This search determines the biaxial strain in the (0001) plane that brings the band gap of Ga3InSe2S2 (P3m1) to 1.25 eV (tolerance 0.02 eV). Each run is a PBE+D4 calculation in VASP. Runs are available only at -2.25, -1.5, -0.75 and 0 %.

The first run, at 0 %, gives 0.94 eV. A run at one limit of the range gave a value that is too low. The search can only move inward from there. Next comes −1.5 %, with a result of 1.26 eV. The value falls inside the tolerance, and the search ends here.